## Worked example: searching crystals of the WC type for a target Fermi velocity

We are looking for a Fermi velocity of 2.791 ×10⁵ m/s, within 0.100 ×10⁵ m/s, among 9 crystals of the WC type. The Fermi velocity is calculated for one crystal at a time, with SCAN in VASP 6.6.1. Earlier calculations give the mean nearest-neighbour distance for each candidate, as listed here.

| candidate | mean nearest-neighbour distance (Å) |
|---|---|
| WN | 2.1876 |
| YSc | 3.3839 |
| NbCu | 2.7355 |
| TaC | 2.2582 |
| CuRh | 2.6147 |
| CoW | 2.6110 |
| MoN | 2.1780 |
| TiCu | 2.6842 |
| YTe | 3.1140 |

For crystals of the WC type, earlier results show the mean nearest-neighbour distance and the Fermi velocity mostly moving in opposite directions, so a larger mean nearest-neighbour distance suggests a lower Fermi velocity. That guides our choice. Our first calculation is for NbCu, and it gives a Fermi velocity of 5.251 ×10⁵ m/s. Since the result exceeds the target, the next candidate has a larger mean nearest-neighbour distance. This is YSc (3.3839 Å), which gives 2.430 ×10⁵ m/s. This is too low, so a crystal with a smaller mean nearest-neighbour distance is chosen next: YTe, with a mean nearest-neighbour distance of 3.1140 Å. It gives 2.838 ×10⁵ m/s. So this crystal is the one we were looking for.